GaCo (CsCl type): reaching a target volume per atom by varying the pressure

We want to find the pressure at which the volume per atom of GaCo (CsCl type) reaches 10.727 Å³, within 0.040 Å³. To answer this, we run HSE06 calculations in the unnamed code. We are restricted here to a fixed set of settings, namely 0, 5, 10, 15 and 20 GPa.

A first run at 0 GPa gives a value of 11.442 Å³. We know that pressure lowers the volume per atom. With the current value too high, this points to 10 GPa as the next setting, and the run there gives 10.945 Å³. By a linear estimate through the last two runs, the target lies near 14.4 GPa. The run at 15 GPa, the nearest available setting, gives 10.736 Å³. That lies close enough to the target of 10.727 Å³, and the search is complete after three runs.